The task: find, among 12 crystals of space group P3m1, a crystal whose mean nearest-neighbour distance equals 2.66 Å to within 0.03 Å. AM05 calculations in VASP handle one candidate at a time.

Each candidate comes with a known mean atomic mass, listed below.

```
candidate	mean atomic mass (u)
Al4Ni3Cu2Ir	60.3
AuPtSnBi	179.9
CdHgAsCl	105.8
CoPd3Te2SeS	93.1
Al6CoIr3	79.7
Si3Ge5	55.9
InAuTe2	141.7
Zn3HgO4	57.6
Al4Ni3Cu2Pt	60.6
CdHgPCl	94.9
CdHgSbCl	117.6
AlIn2N3	49.8
```

Among crystals of space group P3m1, a higher mean atomic mass mostly goes with a larger mean nearest-neighbour distance, according to earlier results. This guides our choice of candidates.

CoPd3Te2SeS comes first. Its mean nearest-neighbour distance is 2.57 Å. Since the value is too low, we choose CdHgAsCl, with a higher mean atomic mass of 105.8 u, and obtain 2.60 Å. Fitting a straight line to the last two results places the target at a mean atomic mass of about 131.2 u. InAuTe2, at 141.7 u, is the closest of those left, and its result is 2.75 Å. A straight line through the last two results places the target at a mean atomic mass of about 120.2 u. Among the remaining candidates, CdHgSbCl comes nearest, with 117.6 u, and gives 2.70 Å. The search uses four runs in total. Its results and its guiding rule narrow the mean atomic mass down to the range between 105.8 u and 117.6 u. The list of untried candidates contains nothing in that range, so we end the search with CdHgSbCl as the closest case, at 2.70 Å.